Using VASP with LDA, we calculate the ionisation energy of 13 films that contain selenium one at a time, until one reaches 5.37 eV within 0.06 eV.

Before starting, it helps to recall the band gap of the candidates, known from earlier calculations:

| candidate | crystal structure | film | band gap (eV) |
|---|---|---|---|
| Ag2Se(100) | Cmcm | 6.8 Å | 1.0 |
| ZnCdTeSe(11-20) | R3m | 8.4 Å | 1.5 |
| Zn3Hg2Te4Se(010) | Imm2 | 6.5 Å | 0.7 |
| PbSe(110) | rock salt | 4.4 Å | 1.4 |
| Zn4SeS3(11-20) | P3m1 | 9.5 Å | 2.3 |
| TlBiTeSe(11-20) | R3m | 4.3 Å | 1.1 |
| CdPbTeSe(11-20) | R3m | 6.4 Å | 1.5 |
| Zn5TeSe4(11-20) | R3m | 8.0 Å | 1.8 |
| Bi3SbTe5Se(010) | Cm | 8.6 Å | 0.3 |
| Bi2SeO2(101) | I4/mmm | 3.7 Å | 1.7 |
| Mg4Se3S(11-20) | R3m | 10.3 Å | 2.7 |
| Si5Se2O8(001) | – | 9 Å, Se at the surface | 2.2 |
| MgHgSe2(11-20) | P3m1 | 8.5 Å | 1.4 |

In earlier results for films that contain selenium, crystals whose band gap is larger mostly have an ionisation energy that is higher. This gives us a reasonable order in which to try the candidates. We begin with Si5Se2O8(001), which gives 6.65 eV. This is too high, so we turn to a crystal with a smaller band gap: Zn3Hg2Te4Se(010), whose band gap is 0.7 eV. It gives 5.03 eV. The last two results give a linear estimate. The target should lie at a band gap of about 1.0 eV. Among those left, Ag2Se(100) is closest at 1.0 eV. It yields 5.41 eV. With this, the target of 5.37 eV is met, and the search among the crystals ends.